We ask at which share of Si replaced by Ga the lattice parameter c of SiGe (wurtzite) reaches 6.4140 Å, within 0.0060 Å, and answer this with calculations using LDA in CP2K. We restrict the runs to 0, 5.56, 12.5 and 25 %, and no intermediate settings are computed.

A first run at 5.56 % returns 6.3819 Å. We need a second point to find the direction, as the result is too low. At 25 %, the calculation yields 6.5068 Å. The two most recent runs define a straight line that meets the target at about 10.6 %. The run at 12.5 %, the nearest available setting, gives 6.4134 Å. With this result inside the tolerance, the search concludes.